### Searching crystals that contain aluminium for a target density

Here, 11 crystals that contain aluminium are candidates. One of them should have a density of 9.39 g/cm³, within 0.20 g/cm³. The candidates are calculated one by one with r2SCAN+SOC, using the unnamed plane-wave code.

For each candidate, the mean atomic mass is known in advance. The values are as follows.

```
candidate	structure	mean atomic mass (u)
AlCu	CsCl type	45
Ta2Al3Ni	R-3m	84
ZnAlC	half-Heusler	35
AlPt	P2_13	111
TiTaAl5W	P4/mmm	68
ZnAlSeN	R3m	46
SrAl2	cubic Laves	47
Nb2AlC	P6_3/mmc	56
V3Al2WC2	P3m1	52
NbAlC	P4/nmm	44
Al2InBiAs2	P3m1	88
```

Earlier results are available for crystals that contain aluminium. They show that those with a higher mean atomic mass mostly have a higher density, and the candidates are chosen accordingly.

The first choice is Nb2AlC, with a result of 6.42 g/cm³. This is too low. So a crystal with a higher mean atomic mass is taken next: Ta2Al3Ni, with 84 u. It gives 9.51 g/cm³. This crystal meets the requirement. The search is finished after two runs.